# Search among single layers for a crystal with a set work function

It is to be found which of 12 single layers reaches a work function of 7.039 eV to within 0.100 eV. For this, PBEsol calculations in VASP are run on one candidate at a time. The following table lists the mean nearest-neighbour distance of the candidates, taken from earlier calculations.

```
candidate      mean nearest-neighbour distance (Å)
MnCrO4                                       1.898
Hf2V2Se5S3                                   2.470
CrCuO4                                       1.820
Hf2MoS6                                      2.463
Zr2Hf2Te4Se3S                                2.692
FeSe                                         2.276
Ti2MoS6                                      2.393
HfTaSe4                                      2.602
IrMoO4                                       2.018
MnPTe3                                       2.514
Zr2Sn2Se5S3                                  2.596
ZrHfSb2ICl                                   2.717
```

For single layers, it is known from earlier results that a larger mean nearest-neighbour distance mostly goes with a smaller work function. Candidates are chosen with this in mind. A first calculation was made for HfTaSe4, giving 4.857 eV. To bring the result up, a candidate with a smaller mean nearest-neighbour distance is needed. The next calculation is for MnCrO4, with a mean nearest-neighbour distance of 1.898 Å, and gives 7.034 eV. Since this crystal meets the target, it is taken as the result of the search, which required two runs.